Using r2SCAN0 in VASP, we calculate the band gap of 12 crystals of space group P4/mmm one by one until we find a value within 0.10 eV of 6.28 eV. The structures used here were first relaxed with PBE. The tabulated values were then calculated on those fixed structures. The table below gives the known mean atomic mass of each candidate.

```
candidate   mean atomic mass (u)
AlTlH4                        39
Cs2LiLaCl6                    62
Ce3HfO8                       61
BaSrHf2O6                     68
Ba2ZrSnO6                     58
YSc2AlN4                      33
Ce3SnO8                       56
ScAlN2                        25
YSc2InN4                      44
Sr2SeS                        72
Ba2ScTaO6                     60
Ba2ZrHfO6                     64
```

Among crystals of space group P4/mmm, a higher mean atomic mass has mostly gone with a larger band gap in earlier results, and this guides which candidate to try next.

Run 1: Ba2ZrHfO6, giving 5.98 eV.

Too low. We move to a crystal with a higher mean atomic mass, namely BaSrHf2O6 (68 u), which gives 6.21 eV.

That result is within the tolerance, so this crystal is the one sought.